## Finding the right biaxial strain in the (001) plane for a target density of ZrHfSn2S8 (C2/m)

We want to find the biaxial strain in the (001) plane at which ZrHfSn2S8 (C2/m) has a density of 4.38 g/cm³, to within 0.02 g/cm³. The calculations use r2SCAN in VASP. Keep in mind that the runs are limited to -2.4, -1.2, 0, +1.2 and +2.4 %.

A first run at 0 % comes out at 4.46 g/cm³.

The current value is too high. From physics, stretching a crystal usually lowers its density, so the search moves on to +1.2 %. The result is 4.38 g/cm³.

This is within the tolerance, and no further runs are needed.